### Dependence of the lattice parameter c of MgAlGaSe4 (I-4) on the pressure

This section determines the pressure that brings the lattice parameter c of MgAlGaSe4 (I-4) to 10.743 Å, to within 0.010 Å, using r2SCAN as implemented in the unnamed code. Calculations are available only at the settings 0, 1, 2 and 4 GPa.

The search begins at 1 GPa, where the result is 10.715 Å. It is established that pressure usually shortens the lattice parameters. Since the value so far is too low, the search moved to 0 GPa, where the calculation gave 10.775 Å. Although the target of 10.743 Å lies between the results for 0 GPa and 1 GPa, which are adjacent settings, neither result is within the tolerance. Of the two, 1 GPa comes closest, giving 10.715 Å. Interpolating linearly between them, the target would be reached at about 0.5 GPa.